Finding the share of V replaced by Ti at which VMnB (Fmmm) reaches a target lattice parameter a

For VMnB (Fmmm), the share of V replaced by Ti is sought at which the lattice parameter a comes to 4.323 Å, with a tolerance of 0.004 Å. Each run is a PBEsol calculation in the unnamed plane-wave code. Calculations are available only at 0, 25, 50, 75 and 100 %.

The first run, at 50 %, gives 4.335 Å.

The value exceeds the target, but one run alone does not reveal the direction to go. A second run at 25 % gives 4.323 Å. The value falls within the tolerance, which ends the search after two runs.